The goal is a band gap of 0.74 eV for CaCo2O4 (Cmcm), with a tolerance of 0.01 eV, and the setting we vary is the biaxial strain in the (001) plane. Each run is an r2SCAN calculation in the unnamed code. Just so it's clear, the relaxation of the structures was done earlier, with LDA. We can only run the calculation at a fixed set of settings, namely -2.25, -1.5, -0.75 and 0 %.

Starting at -0.75 %, the result is 0.79 eV. The result is too high. To find out which direction helps, we make a second run at -1.5 %, which comes out at 0.85 eV.

Using a straight line through the two latest runs, we'd expect the target at about -0.12 %. We run the nearest setting, 0 %, and get 0.74 eV. Since this is within the tolerance of the target value, there is no need for another run.